Search for the biaxial strain in the (001) plane that brings the density of CdS (zinc blende) to 4.97 g/cm³, within 0.01 g/cm³. The values are calculated with Stillinger-Weber in LAMMPS. Runs can be made only at -3, -2, -1 and 0 %. Settings in between cannot be run.

A first calculation at −3 % yields 5.03 g/cm³. Because stretching a crystal usually lowers its density and the current value is too high, the next setting to try is −2 %. This yields 4.96 g/cm³. The result is close enough to the target 4.97 g/cm³. No further run is needed. Interpolation between the runs puts exactly 4.97 g/cm³ at about −2.14 %.